Using GFN1-xTB in tblite, we search for the pressure that gives Ru (hcp) a lattice parameter c of 4.3368 Å, within a tolerance of 0.0020 Å. Calculations can be done at 0, 2, 4 and 6 GPa and at no other settings.

We start at 0 GPa and get 4.3484 Å. So far the result is too high. We know that pressure usually shortens the lattice parameters. That points us to 2 GPa, and this run gives 4.3362 Å. This is within the tolerance, and no further runs are needed.